Among 10 crystals that contain sodium, one with a minimum direct gap within 0.100 eV of 5.907 eV is sought. Calculations are performed with WC in GPAW 26.7.0 for a single candidate at a time. All structures were first relaxed using r2SCAN, and the present calculations were performed on these relaxed structures. The mean atomic mass of each candidate is already known and is listed below.

```
candidate	structure	mean atomic mass (u)
Na2TaNbO6	R3	41.6
NaLiSn4Cl10	I422	53.7
Na3AlF6	Fm-3m	21.0
NaLiTa2O6	Amm2	48.8
Na2TaNbO6	Pmm2	41.6
NaTi2BiO6	R3	42.4
Na3InF6	Fm-3m	29.8
Na3ScF6	Fm-3m	22.8
Na3GaF6	Fm-3m	25.3
Na3Y2ScO6	C2/m	32.3
```

Among crystals that contain sodium, a higher mean atomic mass has in earlier results mostly gone with a smaller minimum direct gap, and the selection is guided accordingly.

Starting with NaTi2BiO6, one obtains a minimum direct gap of 2.818 eV. Since the result is too low, the search moves to a lower mean atomic mass. The candidate Na3ScF6, whose mean atomic mass is 22.8 u, gives 5.851 eV. The search among the crystals is therefore complete, with this crystal meeting the target of 5.907 eV.